Among 11 crystals of four elements, one with a net spin moment per atom within 0.02 μB of 0.66 μB is sought. Calculations are performed with PBE in VASP 6.6.1 for a single candidate at a time.

Earlier calculations provide the density of states near the Fermi level for every candidate, as given in the following table.

| candidate | DOS within 0.2 eV of the Fermi level (states/eV per atom) |
|---|---|
| Y2AlFeO6 (Fm-3m) | 0.398 |
| KGdRu2S6 (P4/mmm) | 0.930 |
| MnCoNiPd (Pmmm) | 1.087 |
| CoCu2SiTe4 (I-42m) | 0.552 |
| Sr2HfRuO6 (C2/m) | 0.282 |
| AlRuBi2O6 (Pmm2) | 0.266 |
| TiRu2BiO6 (R3) | 0.521 |
| ErFeNiSi2 (I-4m2) | 2.137 |
| HfRuSn2O6 (Fm-3m) | 0.297 |
| AlCoBi2O6 (P4/mmm) | 0.299 |
| CdCuGe2O6 (R3) | 0.355 |

In earlier results for crystals of four elements, the crystals with a higher density of states near the Fermi level mostly also have a larger net spin moment per atom. The search makes use of this. Sr2HfRuO6 is calculated first. Its net spin moment per atom is 0.20 μB. As the result falls short of the target, the next candidate should have a higher density of states near the Fermi level. KGdRu2S6, at 0.930 states/eV per atom, is chosen and yields 0.66 μB. This result matches the target within the tolerance, so the crystal is the one being looked for. The search required two runs.